This section searches 9 crystals that contain sulfur for one with a density of 5.710 g/cm³ within 0.080 g/cm³. Each candidate's density is calculated in turn with PBEsol, using the unnamed plane-wave code. The mean atomic mass is already known for every candidate and is listed below.

| candidate | structure | mean atomic mass (u) |
|---|---|---|
| CdCu2PbTeS3 | Cm | 83.8 |
| Mg3Zn2CdSe3S3 | P31m | 54.1 |
| AlAgSeS | R3m | 61.5 |
| Ag2S | Pn-3m | 82.6 |
| Sn2Pb3S7 | I4/mmm | 90.3 |
| Cd5Se2S3 | I-4m2 | 81.6 |
| ZrS2 | I4_1/amd | 51.8 |
| TiZnCu2S4 | I-4 | 46.1 |
| NbCu3S4 | I-42m | 51.5 |

For crystals that contain sulfur, previous results indicate that the density is mostly higher where the mean atomic mass is higher, and the search makes use of this.

The first candidate is AlAgSeS, whose density comes out at 4.453 g/cm³.

With the value below the target, a candidate with a higher mean atomic mass is needed, and Ag2S (82.6 u) gives 5.441 g/cm³.

Linear estimate from the last two results: mean atomic mass about 88.3 u. Closest remaining candidate: Sn2Pb3S7, at 90.3 u. Result: 6.208 g/cm³.

Drawing a straight line through the two latest results gives a mean atomic mass of about 85.3 u. CdCu2PbTeS3, with 83.8 u, is the nearest of those remaining and gives 5.929 g/cm³.

The search ends without a match. Judging by the results so far and the rule used to guide the search, the sought crystal should have a mean atomic mass between 82.6 u and 83.8 u, yet none of the untried candidates falls within that range. The closest result was that of CdCu2PbTeS3, at 5.929 g/cm³.